The question for this part of the work was which of 12 crystals that contain niobium reaches a Young's modulus of 67.52 GPa, within 10.00 GPa. We answered it with PET-OMat-S calculations in UPET 0.3.1, one candidate after another. The volume per atom of each candidate is known from earlier calculations and is listed in the table below.

| candidate | volume per atom (Å³) |
|---|---|
| Ta2NbN3 (Pmm2) | 11.643 |
| Nb6W (Fmmm) | 17.951 |
| NbV2W (Heusler) | 15.249 |
| NbVN2 (Fdd2) | 9.936 |
| NbPbO3 (cubic perovskite) | 13.880 |
| TiNbC (P3m1) | 13.758 |
| TaNbP2 (P4/mmm) | 16.328 |
| TiNb2CN2 (I4/mmm) | 10.888 |
| NbSi3C4 (Cmmm) | 9.359 |
| TaNb5P6 (Amm2) | 16.154 |
| NbW3Si7Ge (Cm) | 14.165 |
| Zr2NbCN2 (I4mm) | 12.043 |

Since earlier work on crystals that contain niobium found that a larger volume per atom usually accompanies a lower Young's modulus, the candidates were chosen with this in mind.

The first candidate was NbVN2, whose Young's modulus came out as 536.82 GPa. That was higher than wanted, so the search continued with TaNbP2, which has a larger volume per atom at 16.328 Å³. Its result was 192.63 GPa. This is too high, so we turned next to a crystal with a larger volume per atom, namely Nb6W, whose volume per atom is 17.951 Å³. It gave 70.04 GPa. That matches the target of 67.52 GPa, and the search was complete.